The aim here is to find the thickness of a film with (001) faces that gives MoSi2 (I4/mmm) a density of states near the Fermi level of 0.263 states/eV per atom, within 0.040 states/eV per atom. I ran the calculations with LDA in SIESTA. Before these calculations, the crystal structures were relaxed with PBEsol. The available settings are 3.9, 7.8, 11.7 and 15.6 Å. No runs are possible between or beyond these values.

I started at 7.8 Å, which gave 0.462 states/eV per atom. The result lies above the target, but one run says nothing about the direction, so I added a run at 3.9 Å. That gave 1.230 states/eV per atom. The last step went the wrong way, so I tried 11.7 Å, on the other side. It gave 0.339 states/eV per atom. That moved toward the target without reaching it. I continued to 15.6 Å and got 0.251 states/eV per atom. Since this lies within the tolerance, no further runs were needed. The search took four runs in total.

Here is the complete list of runs, in the sequence in which I made them:

```
thickness (Å)  DOS within 0.2 eV of the Fermi level (states/eV per atom)
7.8                                                                0.462
3.9                                                                1.230
11.7                                                               0.339
15.6                                                               0.251
```